YNiSb (half-Heusler): setting the isotopically pure lattice thermal conductivity at 300 K by changing the pressure

For YNiSb (half-Heusler), the pressure is changed until the isotopically pure lattice thermal conductivity at 300 K is 8.03 W/(m K), within 0.10 W/(m K). All runs are done with PET-MAD-S 1.6 in UPET. Only the values 0, 1, 2 and 3 GPa can be sampled in the calculations.

The first run, at 0 GPa, gives 6.98 W/(m K).

Run one used the outermost setting, and the value came out too low. The remaining settings are all on one side. The search moved to 1 GPa. This run gave 7.63 W/(m K).

A linear estimate from the last two runs puts the target near 1.6 GPa. The closest setting is 2 GPa. It gives 8.28 W/(m K).

We found no setting that fits. 1 GPa and 2 GPa are neighbouring settings, and their results bracket the target of 8.03 W/(m K). Both fall outside the tolerance. 2 GPa gives the closest value, 8.28 W/(m K). A straight line between the two results meets the target at about 1.6 GPa.